**A search over the biaxial strain in the (001) plane for a target mean nearest-neighbour distance of V2O5 (P2_1/m)**

The task is to find the biaxial strain in the (001) plane that brings the mean nearest-neighbour distance of V2O5 (P2_1/m) to 1.6858 Å, within 0.0010 Å. Each run is a calculation with r2SCAN+D3(BJ) in the unnamed plane-wave code. Calculations are available only at the following settings: -2.4, -1.2, 0, +1.2 and +2.4 %.

The first setting is 0 %. It gives 1.6883 Å. The current value is too high. We recall that stretching a crystal usually moves its atoms apart. This points to −1.2 % as the next setting, and the calculation gives 1.6827 Å. The settings −1.2 % and 0 % are neighbours, and the target of 1.6858 Å lies between their results. Neither result is within the tolerance. The closest is 0 %, with 1.6883 Å. A straight line between the two results reaches the target at about −0.5 %.